I searched for the share of Sn replaced by Ge at which the calculated transverse speed of sound of Sn (diamond) equals 2.89 km/s within 0.05 km/s. All runs used PBE in the unnamed code. Only a fixed set of settings could be run, namely 0, 12.5, 62.5, 87.5 and 100 %.

My first calculation was made at 62.5 % and gave 2.42 km/s.

The value was too low. Since one run alone does not indicate the direction, a second run followed at 100 %, giving 2.91 km/s.

This is within the tolerance, so the search ended there after two runs.

Between the runs, the value of 2.89 km/s would be met exactly at roughly 98.5 %.